## Screening crystals of three elements for a target mean nearest-neighbour distance

Using PET-OMAD-S in UPET 0.3.1, I calculate the mean nearest-neighbour distance of 13 crystals of three elements one at a time until one reaches 2.0106 Å within 0.0400 Å.

I start from the known mean atomic mass of the candidates, listed here.

| candidate | structure | mean atomic mass (u) |
|---|---|---|
| MgBeSe2 | P-4m2 | 47.81 |
| HfSiO | P4/nmm | 74.19 |
| ZrTi3O8 | C222 | 30.23 |
| CaAl2Si2 | P-3m1 | 30.04 |
| ZrCuPb | P6_3/mmc | 120.66 |
| TaBiO4 | Cmmm | 75.65 |
| InBiS2 | P3m1 | 96.98 |
| Li2AgSb | F-43m | 60.88 |
| ZrHf3Pb8 | Cm | 190.36 |
| NbGaC2 | P3m1 | 46.66 |
| Hf3Ti2N5 | R-3m | 70.12 |
| HfSi2N4 | P2_1/m | 41.53 |
| Sc3Rh2Ru | P-3m1 | 73.63 |

Earlier results for crystals of three elements show that those with a higher mean atomic mass mostly have a larger mean nearest-neighbour distance. I use this to choose the next candidate. For Sc3Rh2Ru, the first candidate, the mean nearest-neighbour distance comes out as 2.7408 Å. Too high, so I move to a lower mean atomic mass and pick ZrTi3O8 (30.23 u). The result is 1.9353 Å. That is too low, so I take a crystal with a higher mean atomic mass next: HfSi2N4, whose mean atomic mass is 41.53 u. It gives 1.7792 Å. The rule of thumb fails for HfSi2N4: its result is further from the target. So the mean atomic mass does not settle it, and I keep searching. Since we are below the target, we move to a higher mean atomic mass. The candidate is Hf3Ti2N5 (70.12 u), and it gives 2.1831 Å. A linear estimate from the last two results gives a mean atomic mass of roughly 57.91 u. The closest remaining candidate is Li2AgSb (60.88 u), which yields 2.8363 Å. The result for Li2AgSb moved away from the target, against the rule of thumb, so the mean atomic mass is not all that counts. I continue the search. Since the value lies above the target, the search moves to a lower mean atomic mass and takes NbGaC2 (46.66 u), which yields 2.0173 Å. That matches the target of 2.0106 Å within the tolerance, and I stop after six runs.